There are 9 sheets that contain lead to choose from. The target is an energy above the bulk of 0.16 J/m², with a tolerance of 0.01 J/m². The candidates are calculated one after another with r2SCAN+D3(BJ) in VASP. We begin with known values. The following table gives the mean nearest-neighbour distance of each candidate from earlier calculations.

| candidate | form | mean nearest-neighbour distance (Å) |
|---|---|---|
| CdPbTe2 | single layer | 2.881 |
| HgPbSe2 | 3 layers | 2.705 |
| PbI2 | 2 layers | 3.244 |
| Ga2GePbTe2 | 2 layers | 2.594 |
| HgPbTe2 | 3 layers | 2.890 |
| PbF4 | single layer | 2.043 |
| ZrPbBr6 | 2 layers | 2.685 |
| PbO | 3 layers | 2.230 |
| SnPbI6 | single layer | 2.933 |

Earlier results for sheets that contain lead show a trend. Those with a larger mean nearest-neighbour distance mostly have a lower energy above the bulk. We use this to guide the choice.

The search begins with PbO. Its energy above the bulk is 0.36 J/m². This result is too high. So the next candidate should have a larger mean nearest-neighbour distance. I chose PbI2, with a mean nearest-neighbour distance of 3.244 Å. It gives 0.17 J/m². This crystal meets the target. No further candidates need to be checked.